Finding a crystal with a target effective hole mass among crystals that contain gallium

The question is which of 8 crystals that contain gallium has an effective hole mass of 1.82 mₑ, within 0.06 mₑ. The effective hole mass is calculated for one candidate at a time with HSE06 in the unnamed code.

Here is the band gap for each candidate, taken from earlier calculations:

```
candidate	band gap (eV)
ZnAlGaSiAs4 (I-4)	1.93
K2GaInS4 (I-4)	3.32
Ga3In2N5 (R3m)	1.29
GaCuTe2 (I-42d)	1.32
Ga2AsP (P2_1/m)	1.07
AlGa4P4N (R3m)	0.92
Ga3In5Sb8 (I-4m2)	0.32
GaCuO2 (R-3m)	2.42
```

For crystals that contain gallium, earlier results show that those with a larger band gap mostly have a larger effective hole mass. That helps decide which candidate to try next. For the first calculation I took GaCuO2. The result is 2.50 mₑ. Since the result is too high, I moved to a crystal with a smaller band gap, namely Ga2AsP (1.07 eV), which gives 0.20 mₑ. Drawing a straight line through the last two points, the target corresponds to a band gap near 2.02 eV. The nearest remaining crystal is ZnAlGaSiAs4 (1.93 eV), which gives 0.23 mₑ. After three runs, the search ends without a match. Going by the results so far and the rule that guided the search, the crystal we want should have a band gap between 1.93 eV and 2.42 eV, but none of the candidates left untried falls in that range. The closest result was that of GaCuO2, at 2.50 mₑ.